The aim is to find the biaxial strain in the (0001) plane for which LaGdO3 (P3m1) has a volume per atom of 15.675 Å³, with a tolerance of 0.030 Å³. Each run is a calculation with MACE-MPA-0 in MACE. Calculations are available only at the following settings: -2, -1, 0, +1 and +2 %.

The search begins with a run at +2 %. The result is 15.779 Å³.
The value so far is too high. Since stretching a crystal usually gives it more volume, the next run moves to 0 %, which gives 15.515 Å³.
A linear estimate from the last two runs puts the target near +1.2 %. We use the closest available setting, +1 %, and get 15.655 Å³.
This is within the tolerance, so the search stops here.